## The density of ZrTaSi4 (F222) and the strain along [001] under uniaxial stress needed to reach a given value

Using PBEsol in GPAW, we search for the strain along [001] under uniaxial stress at which the density of ZrTaSi4 (F222) equals 6.97 g/cm³ to within 0.01 g/cm³. In answering this, we are restricted to the settings at which a run can be made, namely 0, +1, +2 and +3 %.

The search opens with a run at 0 %, which gives 7.01 g/cm³.

To correct a value that is too high, we use the fact that stretching a crystal usually lowers its density. It points to +1 % as the next setting, for which we find 6.97 g/cm³. The result therefore lies close enough to the target of 6.97 g/cm³, and we stop after two runs.